Finding a target Young's modulus among crystals that contain calcium

There are 10 crystals that contain calcium to choose from, and the goal is a Young's modulus of 43 GPa within 6 GPa. Candidates are calculated in turn with MACE-MPA-0 in MACE. Earlier calculations give the volume per atom for every candidate, listed below.

```
candidate	structure	volume per atom (Å³)
Rb2Ca2SbAs	P4mm	37.4
CsCa4AsO3	P-6m2	26.2
Ca4BiSbO	I4mm	26.9
Ba3Ca3Hg4	Amm2	37.0
CaTiAl2O6	P4/mmm	9.8
Ca2SnPbO6	C2/m	13.8
CsRbCa2Y2Te6	C2/m	40.7
CaMgSn2O6	R3	12.7
CaGa2Si2O8	P-3c1	13.8
CaCoPdAs2	I-4m2	18.0
```

For crystals that contain calcium, earlier results link a larger volume per atom to a lower Young's modulus in most cases. This is used to pick the next candidate.

The first candidate is Rb2Ca2SbAs, with a Young's modulus of 28 GPa. Since the value falls short, a candidate with a smaller volume per atom comes next. That is Ba3Ca3Hg4 (37.0 Å³), which gives 23 GPa. Against the rule of thumb, Ba3Ca3Hg4 took the value further from the target. Clearly the volume per atom does not decide everything, and the search continues. Since the value falls short, a candidate with a smaller volume per atom comes next. That is CsCa4AsO3 (26.2 Å³), which gives 40 GPa. With this result inside the tolerance, the search is complete after three runs.